# Locating a prescribed mean nearest-neighbour distance within crystals of four elements

Target: a mean nearest-neighbour distance of 2.197 Å, within 0.020 Å. Candidates: 9 crystals of four elements. Method: r2SCAN in VASP, one candidate per run. The candidates and their known mean atomic masses:

| candidate | mean atomic mass (u) |
|---|---|
| LaZrNO2 (I2_12_12_1) | 55 |
| SiGeAs2O (P2_1) | 53 |
| Zr2TiMoN4 (P2/m) | 48 |
| NbGeSnC (P3m1) | 74 |
| MgHgSn2As4 (I-4) | 95 |
| MgHg3SeS3 (Pm) | 100 |
| Mn4Fe8Co3Ni (I4mm) | 56 |
| CaLa2TiO6 (R-3) | 46 |
| LaY3Te4O4 (C2) | 82 |

For crystals of four elements, earlier results link a higher mean atomic mass to a larger mean nearest-neighbour distance in most cases. Candidates are chosen with this in mind.

For MgHgSn2As4, the first candidate, the mean nearest-neighbour distance is 2.623 Å. This is too high, so the next candidate has a lower mean atomic mass: Mn4Fe8Co3Ni, with 56 u. It gives 2.462 Å. Too high. A crystal with a lower mean atomic mass is chosen, CaLa2TiO6 (46 u), and gives 2.081 Å. Fitting a straight line to the last two points places the target near a mean atomic mass of 49 u. Zr2TiMoN4, with 48 u, is nearest among those left and yields 2.188 Å. This matches 2.197 Å within the tolerance. The search ends here.